**The share of Si replaced by Sn that gives Si (diamond) a chosen density**

The target is a density of 4.185 g/cm³ for Si (diamond), within 0.070 g/cm³. The setting to vary is share of Si replaced by Sn. Each run uses PET-OMat-S in UPET. The settings at which a calculation may be performed are restricted to 0, 37.5, 50, 75 and 100 %.

The search begins at 0 %. There the value is 2.284 g/cm³. An end setting was tried first, and the value was too low. The remaining settings all lie on one side of it. Next comes 50 %, which gives 4.355 g/cm³. The results at 0 % and 50 % bracket the target. A run at 37.5 % lies in between. It gives 3.996 g/cm³. Between 37.5 % and 50 % there is no other setting. The target, 4.185 g/cm³, falls between their results. Neither is close enough. The best result is 4.355 g/cm³, from 50 %. Interpolating linearly gives an estimate of about 44 %.